Among 13 films that contain lead, the search looks for a work function of 4.368 eV, allowing 0.020 eV. Each candidate is calculated separately with PBEsol in Quantum ESPRESSO. Each candidate has a mean nearest-neighbour distance from earlier calculations. These are listed below.

| candidate | crystal structure | film | mean nearest-neighbour distance (Å) |
|---|---|---|---|
| PdPb2(101) | I4/mcm | 6.7 Å | 2.79 |
| RhPb(10-10) | P6/mmm | 11.4 Å | 2.73 |
| SiGe2Pb(11-20) | P3m1 | 4.1 Å | 2.44 |
| Sc2ZnPb(110) | P4/mmm | 4.9 Å | 2.82 |
| Fe2RuPb(110) | Heusler | 4.3 Å | 2.53 |
| AuRhPb4(100) | I422 | 13.9 Å | 2.84 |
| BaPb3(0001) | R-3m | 14.3 Å | 3.36 |
| WPb2(0001) | P6_222 | 10.1 Å | 2.83 |
| CdPb(0001) | – | 12 Å, Cd at the surface | 3.34 |
| NbCoPb(110) | half-Heusler | 8.5 Å | 2.44 |
| Pb6SeS5(100) | C2/m | 6.3 Å | 2.86 |
| Sc4CdPb(11-20) | P-6m2 | 7.5 Å | 2.95 |
| Pb3SeS2(001) | Immm | 6.3 Å | 2.92 |

Previous results on films that contain lead indicate that the work function is mostly smaller when the mean nearest-neighbour distance is larger. This trend directs the search. For RhPb(10-10), the first candidate, the work function is 4.186 eV. This is too low, so the next candidate has a smaller mean nearest-neighbour distance: Fe2RuPb(110), with 2.53 Å. It gives 4.355 eV. The crystal meets the criterion, so no further candidate is needed. Total: two runs.